Which of 9 crystals that contain antimony has a shear modulus of 60 GPa, within 1 GPa? We calculate the shear modulus for one candidate at a time, with MACE-MPA-0 in MACE 0.3.16. Here is the mean nearest-neighbour distance of each candidate, as known from earlier calculations.

```
candidate       structure  mean nearest-neighbour distance (Å)
Na4Mg4Sb3P             Cm                                 2.80
AlBSbP         I2_12_12_1                                 2.21
AlInSbN               R3m                                 2.17
Al2In4B2Sb7As        Amm2                                 2.50
TaBi2SbO8            Immm                                 2.06
In3Au3Sb2            Pmm2                                 2.79
AlSbAsN              P3m1                                 2.16
In4Sb3P              Pmm2                                 2.72
Al2GaIn4Sb7           R3m                                 2.76
```

Earlier data on crystals that contain antimony show a trend. Those with a larger mean nearest-neighbour distance mostly have a lower shear modulus. We let this trend guide the search. Candidate one is In4Sb3P. The calculation gives 18 GPa. Too low. AlSbAsN has a smaller mean nearest-neighbour distance, 2.16 Å. Its result is 18 GPa. The value falls short. We choose TaBi2SbO8, whose mean nearest-neighbour distance of 2.06 Å is smaller. The calculation yields 60 GPa. That matches the target of 60 GPa, and we stop here after three runs.